Among 15 crystals with the rock-salt structure, we look for a shear modulus of 49.59 GPa, allowing 3.00 GPa. Candidates are calculated one after another with PBE in VASP.

For each candidate, the volume per atom is already known from earlier calculations:

| candidate | volume per atom (Å³) |
|---|---|
| BaSe | 37.342 |
| CsF | 28.607 |
| TiAs | 17.480 |
| AgBr | 24.875 |
| SrS | 27.841 |
| SnAs | 24.458 |
| SrO | 17.629 |
| TiSi | 16.503 |
| BaS | 33.634 |
| HgTe | 28.998 |
| SnC | 13.824 |
| NiO | 9.347 |
| CaS | 23.351 |
| TbO | 14.482 |
| PrP | 25.122 |

In earlier results for crystals with the rock-salt structure, candidates with a larger volume per atom were mostly those with a lower shear modulus. This informs which one we try next. The first result, for CsF, is 9.80 GPa. The result is below the target. Next is TiSi, with a smaller volume per atom of 16.503 Å³, giving 22.39 GPa. The value is too low, and NiO, having a smaller volume per atom of 9.347 Å³, is therefore examined. It gives 50.90 GPa. This crystal is the one we were looking for, and the search ends here after three runs.